Choosing the share of Fe replaced by Mg that gives FeO (rock salt) a target lattice parameter a

We want the share of Fe replaced by Mg that brings the lattice parameter a of FeO (rock salt) to 4.265 Å, with a tolerance of 0.003 Å. To find it, we run calculations with r2SCAN in VASP 6.6.1 at several settings. Only the settings 0, 25, 50, 75 and 100 % are open to us, so we work with these.

Run one is at 50 % and yields 4.243 Å. The value is below the target, but a single run does not show the direction. A second run at 75 % gives 4.223 Å. A linear estimate from the last two runs puts the target at roughly 23 %. The nearest setting we can use is 25 %, which gives 4.258 Å.

Still short of the target after a step in the right direction. We try 0 %, further on, and get 4.266 Å. We are within the tolerance now, and the search stops. If we interpolate between the runs, the value 4.265 Å itself lies at about 3.1 %.